## Worked solution: matching the band gap of Al3InO6 (R3) by choice of biaxial strain in the (0001) plane

Question: for which biaxial strain in the (0001) plane is the band gap of Al3InO6 (R3) equal to 5.292 eV, within 0.020 eV? I settle it with calculations at the HSE06@PBE level in GPAW 26.7.0. The geometries come from a prior relaxation with PBEsol. Only the following settings can be computed: 0, +0.8, +1.6 and +2.4 %.

Starting at 0 %, I get 5.422 eV.

Starting from the extreme setting gave a value that is too high, so I move inward to +0.8 %. The result is 5.297 eV. The result lies within the tolerance, and I end the search.